# Data on HgSe (P3_221): biaxial strain in the (0001) plane and the resulting volume per atom

The volume per atom of HgSe (P3_221) is to be brought to 27.47 Å³, within 0.04 Å³, by adjusting the biaxial strain in the (0001) plane. Each setting is calculated with PET-MAD-S 1.6+D3(BJ) using UPET. Calculations are available only at the following settings: 0, +0.75, +1.5 and +2.25 %.

The search begins at 0 %, which gives 26.71 Å³. Because stretching a crystal usually gives it more volume, a value that is too low points the search towards +0.75 %, where the result is 26.96 Å³.

A straight line through the last two runs reaches the target at about +2.28 %. The nearest available setting is +2.25 %, which gives 27.48 Å³. As this falls within the tolerance, the search is complete.

All of the runs mentioned so far are collected below, in the sequence in which they were made.

```
strain (%)  volume per atom (Å³)
0                          26.71
0.75                       26.96
2.25                       27.48
```